The question is which of 8 films that contain manganese has a maximum atomic spin moment of 2.66 μB, within 0.05 μB. I calculated the maximum atomic spin moment for one candidate at a time, with LDA in SIESTA 5.4.2.

Earlier calculations give the density of states near the Fermi level of each candidate. Here they are:

| candidate | crystal structure | film | DOS within 0.2 eV of the Fermi level (states/eV per atom) |
|---|---|---|---|
| CaMn2AsP(11-20) | P3m1 | 7.5 Å | 0.567 |
| MnPtSb(110) | half-Heusler | 11.0 Å | 0.330 |
| MnCoNi2(110) | Pmmm | 5.9 Å | 1.504 |
| MnNi2Sb(110) | Heusler | 4.2 Å | 0.813 |
| MnFe(110) | CsCl type | 5.9 Å | 1.581 |
| Mn3P2Te(100) | – | 8 Å, Te at the surface | 0.822 |
| Mn2Fe3Ni5(110) | – | 9 Å, Mn at the surface | 1.020 |
| MnAu2(001) | I4/mmm | 4.3 Å | 0.481 |

Earlier results tell us something about films that contain manganese. When the density of states near the Fermi level is higher, the maximum atomic spin moment is mostly smaller. I relied on that. The search began with MnPtSb(110). That gives 3.95 μB. Too high, so I picked Mn2Fe3Ni5(110), whose density of states near the Fermi level is higher at 1.020 states/eV per atom. Its result is 3.71 μB. The value is too high. Next came MnFe(110), with a higher density of states near the Fermi level of 1.581 states/eV per atom. That gives 1.54 μB. The result is below the target. I moved to a crystal with a lower density of states near the Fermi level, MnCoNi2(110) with 1.504 states/eV per atom. It comes out at 3.29 μB. The short answer is that the search found nothing. In total it took four runs. Based on what we computed and on the search rule, the density of states near the Fermi level we need lies between 1.504 states/eV per atom and 1.581 states/eV per atom. I went through the candidates we had not tried yet. None of them has a density of states near the Fermi level in that range. The best we got was 3.29 μB, for MnCoNi2(110).